Target: a density of 5.47 g/cm³ for TiN (rock salt), to within 0.01 g/cm³, by varying the biaxial strain in the (001) plane. Calculations were done with GFN1-xTB in tblite. The settings open to us are limited to -1, 0, +1 and +2 %.

Starting at 0 %, we obtain 5.60 g/cm³.

Because stretching a crystal usually lowers its density, a result that is too high calls for a move towards +1 %. That run gives 5.54 g/cm³.

The last two points, joined by a straight line, meet the target at about +2.2 %. We used +2 %, the nearest setting, which gives 5.48 g/cm³.

That meets the tolerance, and the search finishes after three runs.